The aim was to find the pressure at which the minimum direct gap of Al3Ga4As6P (R3m) came to 0.861 eV, within 0.020 eV. The runs used PBE+D4 in CP2K. Only a fixed set of settings was available for the simulations: 0, 1.5, 3 and 6 GPa.

Starting at 0 GPa, the calculation returned 0.761 eV. An extreme setting opened the search and produced a value below the target. The next step therefore went the only way left, to 3 GPa, where the result was 0.951 eV. A linear estimate from the last two runs put the target near 1.6 GPa, so the run was made at 1.5 GPa, the closest setting available. It gave 0.863 eV. This settled it: 1.5 GPa gave 0.863 eV, meeting the target of 0.861 eV after three runs.

For reference, the runs appear below in the sequence in which they were performed.

| pressure (GPa) | minimum direct gap (eV) |
|---|---|
| 0 | 0.761 |
| 3 | 0.951 |
| 1.5 | 0.863 |